Search among 13 crystals of two elements for an effective hole mass of 1.040 mₑ, within 0.100 mₑ. Each effective hole mass is calculated separately, with PBEsol in VASP.

Earlier calculations give the minimum direct gap of each candidate:

\begin{tabular}{lrr}
\hline
candidate & structure & minimum direct gap (eV) \\
\hline
Al4C3 & R-3m & 1.921 \\
Li3Sb & P6\_3/mmc & 1.838 \\
PbBr2 & rutile & 2.572 \\
MgTe & rock salt & 2.248 \\
NaH & rock salt & 4.514 \\
Si3Ge & Pmm2 & 0.500 \\
ZnCl2 & Pna2\_1 & 4.011 \\
HfS2 & Pca2\_1 & 1.366 \\
SiO2 & Ama2 & 5.668 \\
PbTe & rock salt & 0.650 \\
Pb3O4 & P4\_2/mbc & 1.245 \\
BaSe3 & P-42\_1m & 1.019 \\
Rb2S3 & Cmc2\_1 & 1.355 \\
\hline
\end{tabular}

For crystals of two elements, a larger minimum direct gap mostly goes with a larger effective hole mass. We use this to pick the next candidate. The search begins with Li3Sb, whose effective hole mass is 0.439 mₑ. Since the result is too low, the next candidate has a larger minimum direct gap. This is PbBr2, with 2.572 eV. Its result: 0.989 mₑ. The tolerance is met, so this is the crystal we wanted.